# Finding the strain along [0001] under uniaxial stress that gives Ge6SnC (P3m1) the wanted volume per atom

The question here is at which strain along [0001] under uniaxial stress the volume per atom of Ge6SnC (P3m1) reaches 21.362 Å³, within 0.020 Å³. I answer it with calculations using PET-MAD-S 1.6 in UPET. For reference, the settings that can be run are 0, +1, +2 and +3 %. Values in between cannot be computed directly.

The run at 0 % comes out at 21.069 Å³. The value so far is too low. Since stretching a crystal usually gives it more volume, the next run moves to +2 %, which gives 21.370 Å³. The result is within the tolerance, so no further runs are needed. The search took two runs in total.